Aim: find which of 9 crystals with the Heusler structure that contain germanium has a formation energy of 0.14 eV/atom, within 0.02 eV/atom. The formation energy is calculated with PBE in CP2K, one candidate at a time.

The mean atomic mass is already known for each candidate:

```json
[
  {"candidate": "Co2NiGe", "mean atomic mass (u)": 62.3},
  {"candidate": "Zr2TiGe", "mean atomic mass (u)": 75.7},
  {"candidate": "MnCo2Ge", "mean atomic mass (u)": 61.4},
  {"candidate": "FeCo2Ge", "mean atomic mass (u)": 61.6},
  {"candidate": "LiIn2Ge", "mean atomic mass (u)": 77.3},
  {"candidate": "ZnAg2Ge", "mean atomic mass (u)": 88.4},
  {"candidate": "IrWGe2", "mean atomic mass (u)": 130.3},
  {"candidate": "RuWGe2", "mean atomic mass (u)": 107.5},
  {"candidate": "LiGa2Ge", "mean atomic mass (u)": 54.8}
]
```

Among crystals with the Heusler structure that contain germanium, a higher mean atomic mass mostly goes with a higher formation energy, according to earlier results. We use this to choose the next candidate.

Run 1 is for LiIn2Ge. It gives −0.04 eV/atom.

The result is too low. Next is a crystal with a higher mean atomic mass: RuWGe2, with 107.5 u. It gives 0.26 eV/atom.

A straight line through the last two results puts the target at a mean atomic mass of about 95.4 u. Of the candidates left, ZnAg2Ge comes nearest with 88.4 u, and it gives 0.14 eV/atom.

This is the crystal we were looking for. No further candidate is needed.